Finding a crystal of the required product of resistivity and mean free path among crystals of space group R-3m that contain nitrogen

Runs with r2SCAN in the unnamed code are made on 12 crystals of space group R-3m that contain nitrogen, one candidate at a time, to find one with a product of resistivity and mean free path of 17.4 ×10⁻¹⁶ Ω m² to within 0.3 ×10⁻¹⁶ Ω m². The volume per atom of each candidate is known from earlier calculations:

<table>
<tr><th>candidate</th><th>volume per atom (Å³)</th></tr>
<tr><td>Zr2AlN</td><td>16.425</td></tr>
<tr><td>Al2PN</td><td>11.830</td></tr>
<tr><td>ScZrN2</td><td>11.708</td></tr>
<tr><td>Zn2InN</td><td>15.020</td></tr>
<tr><td>YHfN2</td><td>12.877</td></tr>
<tr><td>LaZrN2</td><td>14.618</td></tr>
<tr><td>InCd2N</td><td>18.784</td></tr>
<tr><td>Ca2N</td><td>23.935</td></tr>
<tr><td>ScTiN2</td><td>10.297</td></tr>
<tr><td>LaHfN2</td><td>14.308</td></tr>
<tr><td>ScHfN2</td><td>11.467</td></tr>
<tr><td>W3N2</td><td>11.342</td></tr>
</table>

Among crystals of space group R-3m that contain nitrogen, a larger volume per atom has mostly gone with a larger product of resistivity and mean free path in earlier results. The search uses this as a guide. The first candidate is ScZrN2, and its product of resistivity and mean free path comes out as 10.4 ×10⁻¹⁶ Ω m². Since that is too low, Zr2AlN is run next for its larger volume per atom (16.425 Å³). It gives 16.9 ×10⁻¹⁶ Ω m². As the result is below the target, the next candidate should have a larger volume per atom. InCd2N, at 18.784 Å³, comes out at 17.5 ×10⁻¹⁶ Ω m². This is the crystal we were looking for, so the search stops here.